To find a crystal among 10 crystals that contain gallium whose volume per atom is 14.283 Å³, within 0.600 Å³, we run PBEsol calculations in VASP for one candidate at a time. For each candidate, the mean atomic mass is known in advance, as listed here.

| candidate | mean atomic mass (u) |
|---|---|
| GaB3P2N2 (Amm2) | 24 |
| YScGa2O6 (P2_1/c) | 37 |
| Ga2InN3 (R3) | 49 |
| GaIn2B3N6 (Cm) | 35 |
| Na2Ga2Te3Se (Fmm2) | 81 |
| Ba2TaGaN4 (P4mm) | 73 |
| Ga2Ag2Se3S (C2) | 78 |
| Sc5GaInN7 (Cm) | 36 |
| KNaAlGaTe4 (I222) | 84 |
| GaCuHg2Se3S (Cm) | 100 |

Since earlier results for crystals that contain gallium show that a higher mean atomic mass mostly goes with a larger volume per atom, this trend serves as a guide in the search.

The first candidate is GaB3P2N2, and its volume per atom comes out as 10.338 Å³.

Since the result is too low, we move to Sc5GaInN7, whose mean atomic mass of 36 u is higher. Its result is 11.166 Å³.

Following a straight line through the previous two results leads to a mean atomic mass of about 81 u, so the next candidate is Na2Ga2Te3Se, at 81 u. It gives 26.480 Å³.

A linear estimate from the last two results suggests a mean atomic mass near 45 u. The closest remaining candidate is Ga2InN3, at 49 u, which yields 12.669 Å³.

The result is too low. Following the rule of thumb, we pick Ba2TaGaN4, which has a higher mean atomic mass of 73 u, and obtain 16.292 Å³.

A search of this kind can end without a result, and this one did. The rule that steered the search, together with the values already obtained, places the wanted mean atomic mass between 49 u and 73 u. None of the remaining candidates lies in that interval, and the closest result, 12.669 Å³, belonged to Ga2InN3.